The question here is which biaxial strain in its plane sets the ionisation energy of GeSe (single layer) to 5.140 eV, within 0.009 eV, and we answer it with LDA calculations in GPAW. Calculations are possible at 0, +0.75, +1.5 and +2.25 % and at no intermediate or further settings.

Our first run uses 0 % and returns 5.014 eV. A first result below the target at the outermost setting leaves only one direction open. The search therefore turns to +1.5 % and finds 5.138 eV. This meets the target: at +1.5 %, the result is 5.138 eV, after two runs in total.